A target band gap in crystals with the cubic perovskite structure

Which of these 11 crystals with the cubic perovskite structure has a band gap of 2.4 eV, within 0.3 eV? We'll check them one by one, using G0W0@LDA in ABINIT 10.8.3. The geometries here were relaxed with PBE first. These calculations used them as they were.

For each candidate we already know the mean atomic mass. Here it is:

| candidate | mean atomic mass (u) |
|---|---|
| BaLiF3 | 40.3 |
| CaTiO3 | 27.2 |
| CsCdCl3 | 70.3 |
| RbCdCl3 | 60.8 |
| LiCdF3 | 35.3 |
| CaSiO3 | 23.2 |
| SnPbO3 | 74.8 |
| NaMgF3 | 20.9 |
| CsPbBr3 | 116.0 |
| CsPbI3 | 144.2 |
| NaTaO3 | 50.4 |

In crystals with the cubic perovskite structure, earlier results link the two the other way round. A higher mean atomic mass mostly means a smaller band gap. We let that steer the choice.

1. Start with RbCdCl3. It comes out at 3.7 eV.
2. Above target. Next is CsCdCl3, whose mean atomic mass is higher, at 70.3 u. We get 3.5 eV.
3. Linear estimate: a mean atomic mass of about 122.5 u. Closest remaining: CsPbBr3, at 116.0 u. Value: 2.8 eV.
4. From the last two points, a straight line gives a mean atomic mass of roughly 142.1 u. CsPbI3 is closest among the rest, at 144.2 u. We get 2.2 eV.

That is within the tolerance of the target. So we have found it, after four runs.